For WS3 (ReO3 type), the biaxial strain in the (001) plane is sought at which its maximum zone-centre phonon frequency without LO shift comes to 269.67 cm⁻¹, within 0.90 cm⁻¹, by means of SevenNet-0 calculations performed with SevenNet 0.13.0. Calculations are available only at 0, +1.5, +3 and +4.5 %, so the answer can be given only in terms of these settings.

The first run, at 0 %, gives 288.04 cm⁻¹. The opening run used a setting at the limit of the range, and its value turned out to be too high. This left only one side of the range open, so the search moved on to +3 %, where the value was 274.50 cm⁻¹. A linear estimate based on the last two runs puts the target near +4.1 %. Since the closest setting available is +4.5 %, the run is made there, with a result of 269.28 cm⁻¹. With this value inside the tolerance, the search is complete, having taken three runs in total.